Which biaxial strain in the (11-20) plane gives Zr10Al6O (P-31m) a mean nearest-neighbour distance of 2.597 Å, to a tolerance of 0.003 Å? Runs with PET-MAD-S 1.6 in UPET settle the question. Results can be obtained at -3.6, -2.4, -1.2 and 0 % and at no other setting.

A first run at 0 % gives 2.635 Å. The value so far is too high. Since stretching a crystal usually moves its atoms apart, the next setting is -1.2 %, which gives 2.615 Å. Drawing a straight line through the two latest results gives roughly -2.3 %. The run is made at -2.4 %, the nearest available, and returns 2.595 Å. That result lies within the tolerance, and the search is complete.

Table of runs, in order of execution:

```
strain (%)  mean nearest-neighbour distance (Å)
0                                         2.635
-1.2                                      2.615
-2.4                                      2.595
```